### WAs2 (C2/m): strain along [010] under uniaxial stress required for a given mean nearest-neighbour distance

Problem: at which strain along [010] under uniaxial stress does the mean nearest-neighbour distance of WAs2 (C2/m) reach 2.577 Å, within 0.001 Å? Calculations with PET-OMat-S in UPET answer this. The set of settings for which results can be obtained is limited to 0, +1, +2 and +3 %.

Starting at 0 % gives 2.569 Å. The current result is too low. It is known that stretching a crystal usually moves its atoms apart. The search therefore moves to +1 %, which yields 2.573 Å.

Fitting a straight line to the last two runs gives roughly +2.0 %. The closest setting is +2 %, where the value is 2.577 Å. The result lies within the tolerance, and the search stops here, after three runs.